Goal: a volume per atom of 11.208 Å³ for MgTi2O4 (spinel), within 0.010 Å³, by choosing the biaxial strain in the (001) plane. Method: MACE-MPA-0, run in MACE 0.3.16. Only the settings -1, 0, +1 and +2 % are open to us.

We begin at +1 %. The result is 11.167 Å³. So far the value is too low. We know that stretching a crystal usually gives it more volume. The search therefore moves to +2 %. The result is 11.215 Å³.

This meets the target within the tolerance. The search took two runs. Exactly 11.208 Å³ would correspond to about +1.85 %, interpolated between the runs.